Task: find the strain along [100] under uniaxial stress at which the density of HfTi2WO8 (Cmmm) reaches 7.39 g/cm³, within 0.01 g/cm³. Calculations with r2SCAN in the unnamed plane-wave code. Runs are available only at -3, -2, -1 and 0 %.

Run 1, at 0 %: 7.24 g/cm³. Value so far is too low. Since stretching a crystal usually lowers its density, the next setting is −2 %, which gives 7.34 g/cm³. Estimate by straight line: −3.0 %. Next run at −3 %: 7.39 g/cm³. This is within the tolerance around the target of 7.39 g/cm³, so the search ends here after three runs.